At what biaxial strain in the (001) plane does the maximum zone-centre phonon frequency without LO shift of WMoO6 (P4/mmm) come to 920.67 cm⁻¹, within 4.00 cm⁻¹? Calculations with PBEsol in the unnamed code answer this. The runs are restricted to 0, +0.5, +1 and +1.5 %.

The first run, at 0 %, gives 992.85 cm⁻¹. With the first run at the end of the range already too high, the remaining candidates lie on one side. Of these, +1 % comes next and gives 942.36 cm⁻¹.

A linear estimate places the target at about +1.43 %. The run at the nearest setting, +1.5 %, yields 918.13 cm⁻¹. This meets the target of 920.67 cm⁻¹: at +1.5 % the value is 918.13 cm⁻¹, after three runs.

All runs are summarized below in the order in which they were carried out.

```
strain (%)  max. phonon at Γ, no LO shift (cm⁻¹)
0                                         992.85
1                                         942.36
1.5                                       918.13
```